To find the strain along [010] under uniaxial stress at which AlIn3P4 (Amm2) has a uniaxial stress of -0.9 GPa (within 0.2 GPa), I ran a series of PBE calculations with VASP 6.6.1. We can run the calculation at -2, -1, +1 and +2 % and at no other setting.

Starting at +2 %, the calculation yields 1.8 GPa.
At this point the result is too high. We know that more stretching needs more tensile stress, so the search moves to -1 %, and that run gives -0.9 GPa.
The result is within the tolerance, which ends the search after two runs.